Setting the pressure so that LiZnN (half-Heusler) has the required minimum direct gap

Which pressure gives LiZnN (half-Heusler) a minimum direct gap of 1.96 eV, within 0.03 eV? Runs with HSE03 in VASP settle this. All structures were first relaxed using PBEsol. Only 0, 5, 10 and 15 GPa may be used as settings for the runs.

Run 1 at 0 GPa: 1.76 eV. Since the first run was already at an end of the range and came out too low, all remaining settings lie on one side. 5 GPa is next and gives 1.94 eV. The result agrees with the target of 1.96 eV within the tolerance, so no further runs are needed.